**Finding the strain along [0001] under uniaxial stress that gives Ga3AlN4 (P3m1) the wanted transverse strain**

The aim is to locate the strain along [0001] under uniaxial stress for which Ga3AlN4 (P3m1) has a transverse strain of 0.17 %, accurate to 0.03 %, and SIESTA calculations at the PBEsol+D3 level serve this purpose. Because runs can be performed only at -1.6, -0.8, +0.8 and +1.6 %, the discussion that follows is confined to these settings.

The search begins at +1.6 %, where the result is −0.30 %.

The result so far was too low, and since a crystal that is stretched in one direction usually shrinks across it, the next run used −0.8 %, which gave 0.16 %. This value is within the tolerance of the target, so no further runs were needed, and the search was complete after two runs.